### Screening crystals of space group R3 for a given formation energy

This section identifies which of 15 crystals of space group R3 reaches a formation energy of −1.311 eV/atom to within 0.090 eV/atom. Each candidate is calculated in turn with PBEsol in GPAW 26.7.0. Values of volume per atom for all candidates, known from earlier calculations, are collected in the table below.

| candidate | volume per atom (Å³) |
|---|---|
| VCo3Si3Ge | 11.707 |
| TiAl3O6 | 9.142 |
| MgCdSn2O6 | 12.064 |
| TiW | 15.928 |
| MnIn2CdCl6 | 27.544 |
| IrRu3Ge4 | 14.270 |
| Ti2FeNiO6 | 10.029 |
| Sr3Ga3Si2GeH3 | 18.427 |
| LaFe2RuO6 | 11.268 |
| Zn2GePbO6 | 10.927 |
| Si3Pb3N8 | 12.799 |
| ZnCdSi2O6 | 9.787 |
| Ti2MnSnO6 | 11.337 |
| CdCoSn2O6 | 12.005 |
| Li2WGeS6 | 18.909 |

The choice of candidates follows a trend from earlier results for crystals of space group R3: a larger volume per atom mostly comes with a higher formation energy.

As the first candidate, VCo3Si3Ge has a formation energy of −0.458 eV/atom.

Being above the target, the result calls for a smaller volume per atom. The next candidate, TiAl3O6 at 9.142 Å³, gives −2.945 eV/atom.

Linear estimation from the last two results points to a volume per atom of about 10.827 Å³. We take Zn2GePbO6, whose volume per atom of 10.927 Å³ is the closest available, and obtain −1.353 eV/atom.

This crystal meets the target, and no further candidates are examined.